The question is which of 11 crystals of space group R-3c has a mean nearest-neighbour distance of 2.838 Å, within 0.040 Å. The mean nearest-neighbour distance is calculated with PET-OMat-S in UPET, for one candidate at a time. The following table gives the mean atomic mass of every candidate. This property is known in advance.

| candidate | mean atomic mass (u) |
|---|---|
| TeSe3 | 91.1 |
| KBe2BO3F2 | 17.1 |
| NdAlO3 | 43.8 |
| Y2O3 | 45.2 |
| LuBO3 | 46.8 |
| TeS3 | 55.9 |
| LaScO3 | 46.4 |
| Sr3MgPtO6 | 52.6 |
| Bi2O3 | 93.2 |
| TeO3 | 43.9 |
| CoH3 | 15.5 |

The choice is guided by earlier results. For crystals of space group R-3c, those with a higher mean atomic mass mostly show a larger mean nearest-neighbour distance.

Y2O3 is the first candidate. Its mean nearest-neighbour distance is 2.243 Å. The result is too low. The next candidate is TeSe3, with a higher mean atomic mass of 91.1 u. It gives 2.838 Å. The value is close enough to 2.838 Å. This crystal is therefore the answer.